# Band gap of Ga3InO6 (Cm) as a function of strain along [001] under uniaxial stress

Here the band gap of Ga3InO6 (Cm) should come out at 3.277 eV, within 0.007 eV. The unknown is the strain along [001] under uniaxial stress. We search for it with HSE06@PBE runs in GPAW. Before these calculations, each crystal structure had been relaxed with PBE. Runs are only possible at 0, +0.8, +1.6 and +2.4 %.

A first calculation at 0 % gives 3.293 eV.

The first setting was the outermost one available. Its value was too high. So the remaining choices all lie on one side. We try +1.6 % next and obtain 3.220 eV.

The runs at 0 % and +1.6 % lie on either side of the target. A run at +0.8 %, in between, gives 3.259 eV.

We stop here with no setting found. Between the neighbours 0 % and +0.8 %, the results straddle 3.277 eV. Neither is within the tolerance. 0 % is nearest, giving 3.293 eV. A straight line through both results hits the target at around +0.38 %.